Using VASP at the r2SCAN+D4 level, we search for the biaxial strain in its plane at which the ionisation energy of Al2SeS (single layer) equals 6.288 eV within 0.020 eV. All calculations were performed on structures previously relaxed at the PBEsol level. Calculations could be carried out only at 0, +1.5, +3 and +6 %.

A first calculation is made at +1.5 %, giving 6.207 eV.
The value lies below the target. To establish the direction of change, a second run at +3 % is made, giving 6.123 eV.
The straight line through the preceding two runs meets the target at roughly +0.1 %. At the nearest available setting, 0 %, the result is 6.292 eV.
The result agrees with the target of 6.288 eV within the tolerance, which concludes the search.